# Picking from crystals that contain oxygen a crystal with the right density

Here is the search for a density of 5.669 g/cm³, within 0.060 g/cm³, among 12 crystals that contain oxygen. The density was calculated for one candidate at a time, with CHGNet 0.3.0 in the chgnet package. The mean atomic mass of every candidate is already known and is listed below.

```
candidate          mean atomic mass (u)
Ta2O5 (Pmmn)                         63
ZrGeO3 (Amm2)                        42
GaCuO2 (R-3m)                        41
HfTi2VO8 (Cmmm)                      38
LaScO3 (Pnma)                        46
Mg4Zn3O7 (R3m)                       29
SrCaZrMnO6 (Pmmm)                    37
TeO3 (R-3c)                          44
Ba2SnO4 (I4/mmm)                     65
Cd2As2O7 (C2/m)                      44
KLaSn2O6 (P4/mmm)                    51
LiNdSO (P4/nmm)                      50
```

I chose candidates with one trend in mind: in earlier results for crystals that contain oxygen, those with a higher mean atomic mass tend to have a higher density.

I started with GaCuO2, which came out at 6.030 g/cm³. Since the result is above the target, I picked SrCaZrMnO6, whose mean atomic mass is lower, at 37 u. It came out at 4.770 g/cm³. Too low, so I moved to a crystal with a higher mean atomic mass, namely HfTi2VO8 (38 u), which gave 5.653 g/cm³. This crystal fits the target, so no further candidates needed checking.